Calculations with PBEsol in VASP are used to find the pressure at which the density of TiWO4 (Cmmm) equals 7.81 g/cm³ to within 0.01 g/cm³. Only 0, 2.5, 5 and 7.5 GPa are available as settings for the runs.

The first run, at 2.5 GPa, gives 7.68 g/cm³.

The result so far is too low, and pressure raises the density. On that basis the search continues with 7.5 GPa, which returns 7.81 g/cm³. The search ends here, since the result is close enough to the target. Total: two runs.